The biaxial strain in the (0001) plane at which the volume per atom of MnBi (NiAs type) reaches 21.43 Å³, within 0.05 Å³, is sought. It is determined by calculations with PBEsol in VASP. Runs are limited to the following settings: -1.2, 0, +1.2 and +2.4 %.

Starting at 0 %, the calculation yields 21.69 Å³. The current value being too high, the next setting is taken on the side indicated by the fact that stretching a crystal usually gives it more volume. At -1.2 %, 21.40 Å³ is found. With this result inside the tolerance, the search is complete after two runs.